Tuning the lattice parameter a of BaSrO2 (P4/mmm) by pressure

Target: lattice parameter a of 3.7304 Å for BaSrO2 (P4/mmm), within 0.0070 Å. Setting to vary: pressure. Calculations with PET-OMAD-S in UPET. We can compute at 0, 3, 6 and 12 GPa and at no other settings.

First calculation at 0 GPa gives 3.7774 Å. Value too high at this point. Pressure usually shortens the lattice parameters, so we try 3 GPa next. The run gives 3.7332 Å. Close enough to 3.7304 Å. Search done after two runs.